At which share of Ni replaced by Cu does the transverse speed of sound of Ni (fcc) reach 2.711 km/s, within 0.040 km/s? To answer this, we ran MEAM calculations in LAMMPS. The available runs cover 0, 25, 50, 75 and 100 %, and nothing in between or beyond.

We start at 50 %, which gives 2.826 km/s. The target is lower than that, but one point isn't enough to know which way to go. A run at 100 % gives 2.400 km/s. Going by a straight line through the last two runs, the target should be at about 63 %. Running at the nearest setting, 75 %, gives 2.612 km/s. Neither 50 % nor 75 % gives a result within the tolerance, although the target of 2.711 km/s lies between them and no setting sits in between. The best available is 75 %, which gives 2.612 km/s. Drawing a straight line between the two results, the target would be reached at roughly 63 %.